**Locating the share of Te replaced by S that yields a desired formation energy for Bi2Sb2Te3Se3 (Pm)**

This section locates the share of Te replaced by S at which the calculated formation energy of Bi2Sb2Te3Se3 (Pm) equals −0.25 eV/atom, within 0.01 eV/atom. All runs use PBE+D3(BJ) in VASP 6.6.1. The accessible settings are restricted to 0, 33.3, 66.7 and 100 %.

A first calculation at 33.3 % returns −0.30 eV/atom. Too low, but a single point leaves the direction open, so a second run follows at 66.7 %. It yields −0.32 eV/atom. The wrong direction was taken, so the next run lies on the other side, at 0 %. It gives −0.25 eV/atom. The search is complete after three runs, since this value matches the target within the tolerance.